## Searching crystals with the zinc-blende structure for a target band gap

The aim is to find, among 15 crystals with the zinc-blende structure, one with a band gap of 3.773 eV to within 0.200 eV. Each candidate was calculated in turn with HSE06 in VASP 6.6.1.

The table gives the mean nearest-neighbour distance of each candidate, taken from earlier calculations.

```
candidate	mean nearest-neighbour distance (Å)
MgSe	2.57
AlSb	2.67
PdTe	2.58
BeSe	2.23
BeTe	2.44
BN	1.56
MgS	2.45
CdS	2.55
MgTe	2.80
TaSn	2.72
CdSe	2.66
ZnTe	2.66
SiC	1.88
ScN	2.11
PbSe	2.97
```

The choice is guided by earlier results for crystals with the zinc-blende structure: in these, a larger mean nearest-neighbour distance usually comes with a smaller band gap. We began with AlSb, which gives 1.787 eV. Too low. A smaller mean nearest-neighbour distance should help, so BeSe (2.23 Å) comes next, giving 3.493 eV. Linearly, the target should lie at a mean nearest-neighbour distance of about 2.16 Å. The nearest remaining crystal is ScN (2.11 Å), which gives 3.642 eV. This meets the target of 3.773 eV, so it is the crystal in question.